Finding a crystal with a set linear thermal expansion coefficient at 300 K among elemental crystals

Which of 11 elemental crystals has a linear thermal expansion coefficient at 300 K of 39 ×10⁻⁶/K, within 1 ×10⁻⁶/K? The linear thermal expansion coefficient at 300 K is calculated with PBEsol in Quantum ESPRESSO 7.5, one candidate at a time.

Earlier calculations already give the shear modulus of every candidate. Listed below.

```
candidate	shear modulus (GPa)
Sr (hcp)	6.7
Ba (bcc)	6.3
In (I4/mmm)	4.4
Si (I4_1/amd)	51.2
Zr (hcp)	31.6
Pd (hcp)	44.3
Ba (fcc)	4.8
Nb (Fd-3m)	49.1
Li (bcc)	4.3
Au (P6_3/mmc)	27.5
Ir (fcc)	242.6
```

In earlier results for elemental crystals, a smaller linear thermal expansion coefficient at 300 K was mostly found together with a higher shear modulus. This steers the choice. Run 1: Nb, with a linear thermal expansion coefficient at 300 K of 6 ×10⁻⁶/K. Result below target. Next candidate Li, whose shear modulus of 4.3 GPa is lower. It gives 39 ×10⁻⁶/K. This is the crystal sought (target 39 ×10⁻⁶/K). Search stopped after two runs.